### Finding the share of Zn replaced by Cd that gives ZnS (zinc blende) a chosen maximum zone-centre vibration frequency

Let us ask at what share of Zn replaced by Cd the maximum zone-centre vibration frequency of ZnS (zinc blende) equals 323.4 cm⁻¹, allowing a tolerance of 1.0 cm⁻¹. The answer comes from calculations with r2SCAN, made in the unnamed plane-wave code. Calculations are available only at the following settings: 0, 25, 50, 75 and 100 %.

A first calculation at 100 % yields 286.3 cm⁻¹.

A value that is too low at the very edge of the range leaves only one side to search. Of the settings on that side, 75 % comes next. It gives 299.1 cm⁻¹.

The last two runs, joined by a straight line, point to roughly 28 %. At 25 %, the nearest available setting, the result is 323.6 cm⁻¹.

This lies within the tolerance of the target, so the search ends after three runs.